# Finding the right pressure for a target lattice parameter c of Ru2Mo2CN3 (P3m1)

For Ru2Mo2CN3 (P3m1), which pressure brings the lattice parameter c to 11.274 Å, give or take 0.009 Å? We find out by running r2SCAN in VASP. Calculations can be done at 0, 4, 8 and 12 GPa and at no other settings.

At 0 GPa, the first result is 11.398 Å.
The current value is too high. From physics, pressure usually shortens the lattice parameters, so the search moves on to 4 GPa. The result is 11.328 Å.
A straight line through the last two runs reaches the target at about 7.1 GPa. The nearest available setting is 8 GPa, and it gives 11.270 Å.
This lands close enough to 11.274 Å, and we stop.

The table below lists all the runs described above, in the order they were made.

```
pressure (GPa)   c (Å)
0               11.398
4               11.328
8               11.270
```